I need the biaxial strain in the (001) plane at which MnPO4 (Cmcm) has a mean nearest-neighbour distance of 1.6063 Å, with a tolerance of 0.0004 Å. To find it I ran SevenNet-0 calculations in SevenNet at several settings. The settings open to me are -2, -1, 0, +1 and +2 %. Nothing in between can be run.

A first calculation at 0 % yields 1.6073 Å. Status: the value is too high. From physics, stretching a crystal usually moves its atoms apart. I therefore ran -1 % next, which returned 1.6052 Å. The search ends without a match. Between the neighbouring settings -1 % and 0 % the result crosses 1.6063 Å, but neither run is within tolerance. I record 0 % as the closest, with 1.6073 Å, and estimate by straight-line interpolation that 1.6063 Å would be reached at about -0.5 %.